The objective was a volume per atom of 11.92 Å³ (tolerance 0.02 Å³) for ZrHfNbN3 (I4mm), adjusted through the biaxial strain in the (001) plane. Runs were done in SevenNet with SevenNet-l3i5. Runs were restricted to -0.8, 0, +0.8 and +1.6 %.

A first calculation at 0 % returned 11.70 Å³.

The last result was too low. The next setting, +0.8 %, was chosen on the side indicated by the fact that stretching a crystal usually gives it more volume. It gave 11.81 Å³.

The last two runs, joined by a straight line, indicated about +1.60 %. At +1.6 %, the closest available, the result was 11.92 Å³.

This satisfied the target value, 11.92 Å³, within the tolerance. The search was stopped after three runs.

All runs from the steps above were collected in the table below, earliest first.

\begin{tabular}{lr}
\hline
strain (\%) & volume per atom (Å³) \\
\hline
0 & 11.70 \\
0.8 & 11.81 \\
1.6 & 11.92 \\
\hline
\end{tabular}